Selecting one of the crystals that contain aluminium by its band gap

A crystal with a band gap of 0.82 eV, within 0.20 eV, is sought among 10 crystals that contain aluminium. One candidate at a time is calculated with revPBE in FLEUR MaX-R8.1. All crystal structures had previously been relaxed using LDA.

The mean atomic mass of each candidate is already known and is listed below.

```
candidate     structure  mean atomic mass (u)
Al2Ru      antifluorite                    52
YScAl2N4           P2/m                    30
GaAlAs2           P-4m2                    62
InAlN2             P3m1                    42
Al4Ni              C2/m                    33
AlBN2              P3m1                    16
AlB2N3           P6_3mc                    15
Al2AsP           Pmn2_1                    40
Al2SbAs          Pmn2_1                    63
ScAlN2             P3m1                    25
```

Among crystals that contain aluminium, a higher mean atomic mass mostly goes with a smaller band gap. This is known from earlier results. We use it to choose the next candidate. The first candidate is Al4Ni, with a band gap of 0.00 eV. This result is too low, so the next candidate should have a lower mean atomic mass. It is YScAl2N4, with a mean atomic mass of 30 u, and gives 0.62 eV. This value is within the tolerance. The search ends with this crystal, after two runs.